At which pressure does the lattice parameter c of Cs2MnAuCl6 (P-3m1) come to 6.175 Å, within 0.030 Å? Calculations with PET-OMat-S, carried out in UPET, are used to answer this. Only the settings 0, 2, 4, 6 and 8 GPa are available for the runs.

The search begins at 0 GPa, where the result is 6.378 Å.

The result so far is too high, and since pressure usually shortens the lattice parameters, the setting 2 GPa is the appropriate next step. It gives 6.170 Å.

This result is acceptable within the tolerance, which ends the search.

An interpolation between the runs places the exact value of 6.175 Å at about 1.95 GPa.